For CdS (zinc blende), the question was which strain along [001] under uniaxial stress would bring the uniaxial stress to -0.489 GPa, within 0.050 GPa. Runs with PBE+D3 in CP2K 2026.2 were made to settle it. Runs could be carried out only at -2, -1, +1 and +2 %, so the search was restricted to these settings.

The first run, at +2 %, gave 0.548 GPa. At this stage the value was too high. It is known that more stretching needs more tensile stress. The search therefore continued with -1 %, and the result was -0.243 GPa. Drawing a straight line through the last two results, we estimated the target at about -1.9 %. We ran at -2 %, the nearest available setting, and obtained -0.470 GPa. This was within the tolerance of the target, and the search ended after three runs.